For AlBN2 (Cm), the thickness of a film with (010) faces giving an electron affinity of 3.042 eV, within 0.040 eV, was sought. The runs used PBEsol in ABINIT. Runs were available for 4.1, 5.4, 6.8 and 8.2 Å, and only for these.

A first run was made at 4.1 Å. It gave 3.667 eV.

With the first run at the end of the range and its value too high, only one direction was left to search. The run at 5.4 Å followed and returned 3.015 eV.

This was within the tolerance, and the search ended after two runs.